# The pressure that brings NaLaTi2O6 (Pmm2) to a chosen change in volume per atom

At what pressure does the change in volume per atom of NaLaTi2O6 (Pmm2) reach -3.792 %, within 0.200 %? Calculations with MACE-MPA-0 in MACE answer the question. Runs were possible at a fixed set of values, namely 2.5, 5, 7.5 and 10 GPa.

The first run, at 10 GPa, gives -4.913 %.
Starting at one end of the range gave a value below the target. The search can now only go in one direction. It continues with 5 GPa. The result there is -2.722 %.
The last two runs define a straight line. It hits the target at roughly 7.4 GPa. At 7.5 GPa, the nearest setting, the value is -3.849 %.
That counts as a match for -3.792 %. The search stops after three runs.